At which share of S replaced by Te does the band gap of Cd2SeS (P3m1) reach 1.19 eV, within 0.01 eV? We answer this with calculations using r2SCAN in GPAW. Runs are available at 0, 25, 50, 75 and 100 % and at no other settings.

To begin, we try 25 %. The result is 1.16 eV. Since the value is too low and one run gives no direction, we probe at 75 %. This gives 0.82 eV. That was the wrong direction. Turning around, we try 0 % and get 1.18 eV. That result is close enough to 1.19 eV, and we can stop.